## Finding the pressure that gives CeRu4P12 (Im-3) a target change in volume per atom

At which pressure does the change in volume per atom of CeRu4P12 (Im-3) reach -1.625 %, within 0.200 %? We answer this with r2SCAN calculations in the unnamed code. Only 2, 4, 6 and 8 GPa can be chosen as settings for a run.

Our first calculation is at 2 GPa. It gives -1.117 %. With the first run at one end of the range giving too high a value, the search can only continue toward the other end. The next step is 6 GPa, which yields -3.143 %. Since the results at 2 GPa and 6 GPa are on opposite sides of the target, the next run is at 4 GPa, in between. It gives -2.157 %. Here the search ends without a match. The results for 2 GPa and 4 GPa lie on either side of -1.625 %, and both are outside the tolerance. The better of the two is 2 GPa, at -1.117 %. Linear interpolation puts the target at about 3.0 GPa.